Finding the biaxial strain in the (010) plane that sets the volume per atom of WSnO5 (Amm2)

At which biaxial strain in the (010) plane does the volume per atom of WSnO5 (Amm2) reach 14.23 Å³, within 0.04 Å³? We answer this with PBEsol calculations in VASP. The available settings are -2, -1, 0, +1 and +2 %. No other settings can be run.

First run: 0 %, giving 14.04 Å³. The value so far is too low. Since stretching a crystal usually gives it more volume, the next setting is +2 %. It gives 14.45 Å³. A straight line through the last two points gives about +0.9 %. The nearest available setting is +1 %. It yields 14.24 Å³. This is within the tolerance, so the search ends.